I sought, among 12 crystals that contain lead, a crystal with a band gap of 1.9 eV within 0.1 eV. The band gap was computed with HSE06 in VASP 6.6.1, one candidate at a time. I did not relax the structures with the method used for the properties but beforehand, with PBEsol. The table below gives the mean atomic mass of every candidate, which was known before the search began.

```
candidate      structure  mean atomic mass (u)
ZnPbS2              R-3m                  84.2
Na2MgPb         P6_3/mmc                  69.4
ScPb2AsS6          Fm-3m                  72.7
Ba3PbSe4           Pm-3m                 116.9
HgPbTeSe            P3m1                 153.6
SiGeSnPbO8          Pmmm                  46.2
SiPbC2             P-4m2                  64.8
Zr2HfSi2PbO12         C2                  45.3
SnPb2Te2S          P-3m1                 136.7
SnPbTeSe             R3m                 133.1
CaTi2PbO6            R3m                  43.9
SrZrTiPbO6          Pmm2                  53.0
```

In earlier results for crystals that contain lead, the mean atomic mass and the band gap have mostly moved in opposite directions, a higher mean atomic mass going with a smaller band gap. I follow this trend in picking the next candidate.

The first candidate is CaTi2PbO6, with a band gap of 3.6 eV.

As the value is too high, I went on to ZnPbS2, whose mean atomic mass of 84.2 u is higher. The calculation gives 0.6 eV.

A linear estimate from the last two results places the target near a mean atomic mass of 66.7 u. The closest remaining candidate is SiPbC2 (64.8 u), which gives 1.9 eV.

This is the crystal I was looking for, so the search ends here, after three runs.